This section searches 11 crystals that contain oxygen for a shear modulus of 158.8 GPa, within 4.0 GPa. Calculations are done individually with Quantum ESPRESSO 7.5, using PBE+D3(BJ).

Values of formation energy for each candidate, from earlier calculations, are listed below.

```
candidate          formation energy (eV/atom)
AlHO2 (Pnma)                          −2.3476
Ge2CO2 (I-4m2)                        −0.6976
ZnO (P4_2/mnm)                        −1.3942
TlSbO2 (P4mm)                         −1.0133
ZnO (rock salt)                       −1.3236
ZnO (wurtzite)                        −1.4274
SnO2 (CdI2 type)                      −1.4864
AlHO2 (Pnnm)                          −2.3244
BiIO (P4/nmm)                         −1.1786
AlGaO3 (R3m)                          −2.3137
ZnO (zinc blende)                     −1.4210
```

The selection uses a trend from earlier results for crystals that contain oxygen: where the formation energy is higher, the shear modulus is mostly lower.

ZnO (P4_2/mnm) is calculated first and gives 31.0 GPa. Since the value is below the target, AlHO2 (Pnnm) is chosen next for its lower formation energy of −2.3244 eV/atom. It yields 159.0 GPa. The result matches the target, which identifies this crystal as the one sought and ends the search.